The minimum direct gap of SiC (R3m) is to be brought to 3.069 eV, within 0.005 eV, by varying the strain along [1-100] under uniaxial stress. Each run is an LDA calculation in VASP. The accessible settings are limited to -3, -2, -1 and 0 %.

Starting at −2 %, the result is 3.025 eV.

Since the value is too low and the direction is not yet known, the next run is at 0 %. It gives 3.070 eV. The result is close enough to 3.069 eV, and the search is complete after two runs.